The question was at which pressure the volume per atom of CsPbBr3 (cubic perovskite) reached 39.6 Å³, within 0.2 Å³. We answered it with PET-OMat-S calculations in UPET 0.3.1. We could run the calculations at 0, 0.5, 1 and 2 GPa and at no other settings.

The first run was at 0 GPa. It gave 43.3 Å³.

The current value was too high. The next step followed from the fact that pressure lowers the volume per atom. We chose 0.5 GPa. It gave 42.2 Å³.

We drew a straight line through the last two results. It hit the target near 1.68 GPa. We ran the closest setting, 2 GPa, and got 39.7 Å³.

This was within the tolerance. The search stopped.

All runs described above are collected here, in the order in which they were done.

| pressure (GPa) | volume per atom (Å³) |
|---|---|
| 0 | 43.3 |
| 0.5 | 42.2 |
| 2 | 39.7 |